Determination of the biaxial strain in the (0001) plane at which AlGaO3 (R3c) attains a prescribed band gap

The task is to find the biaxial strain in the (0001) plane at which the band gap of AlGaO3 (R3c) reaches 5.154 eV, within 0.030 eV. This is answered by calculations with HSE06@PBE in GPAW 26.7.0. The geometries used here come from a relaxation carried out beforehand with PBE. Runs are possible at -1.6, -0.8, 0, +0.8 and +1.6 %, and at no intermediate or other setting.

At -0.8 %, the first calculation yields 5.454 eV.

The value is too high, but the direction in which to move is not yet known. A second run is therefore made at 0 %, giving 5.313 eV.

Drawing a straight line through the last two points puts the target near +0.90 %. The next run is therefore made at +0.8 %, the nearest available setting, and gives 5.164 eV.

This result is acceptable within the tolerance, which ends the search.